Search over the strain along [110] under uniaxial stress for a desired volume per atom of BaTiO3 (cubic perovskite)

The question here is at which strain along [110] under uniaxial stress the volume per atom of BaTiO3 (cubic perovskite) reaches 12.62 Å³, within 0.01 Å³. We answer it with PBEsol calculations in VASP. Only the settings -0.5, 0, +0.5 and +1 % were available for the runs.

A first calculation at 0 % gives a value of 12.65 Å³.

Because stretching a crystal usually gives it more volume, a result that is too high tells us which side of the range to try next. We therefore choose -0.5 % and obtain 12.62 Å³.

The result is close enough to the target of 12.62 Å³, and the search stops after two runs.